**Finding the biaxial strain in the (10-10) plane at which Ge (P6_3/mmc) reaches a given density**

At what biaxial strain in the (10-10) plane does the density of Ge (P6_3/mmc) reach 5.03 g/cm³, within 0.01 g/cm³? To be settled by MACE-MPA-0 calculations in MACE 0.3.16. The available settings are 0, +0.75, +1.5 and +2.25 %. No runs are possible between or beyond them.

At +2.25 % the result is 4.97 g/cm³. +1.5 % next, because the value is too low and stretching a crystal usually lowers its density. Result: 5.03 g/cm³. Inside the tolerance, so search finished. Total: two runs.